# Screening crystals of space group Cm by density

This search goes through 10 crystals of space group Cm for a density of 1.94 g/cm³, within 0.20 g/cm³. PBE calculations in VASP treat one candidate at a time.

The table lists the known mean atomic mass for each candidate.

| candidate | mean atomic mass (u) |
|---|---|
| TiAl3 | 32.2 |
| Al3B2N5 | 17.3 |
| TaSi5 | 53.6 |
| Si5N | 25.7 |
| PbSe | 143.1 |
| Ga2TlBSb4 | 105.2 |
| TiSn | 83.3 |
| Be4S | 13.6 |
| NiPdIrWMo | 127.4 |
| Ni4Si3 | 45.6 |

Among crystals of space group Cm, a higher mean atomic mass has mostly gone with a higher density in earlier results. The choice follows this trend. Starting with Ni4Si3 gives 6.09 g/cm³. The result exceeds the target, so a crystal with a lower mean atomic mass follows. Be4S, with 13.6 u, gives 2.03 g/cm³. A match. Search finished after two runs.